This search asks at which biaxial strain in the (110) plane the volume per atom of YClO (P4/nmm) reaches 16.94 Å³, within 0.05 Å³. PET-OMat-S+D3(BJ) calculations in UPET answer it. Runs exist only at the following settings: 0, +1.5, +3 and +4.5 %.

At +4.5 %, the first calculation yields 17.66 Å³. The current value is too high, and stretching a crystal usually gives it more volume. The search therefore continues with +1.5 %, where it finds 16.92 Å³. That matches the target of 16.94 Å³ within the tolerance, and the search ends after two runs.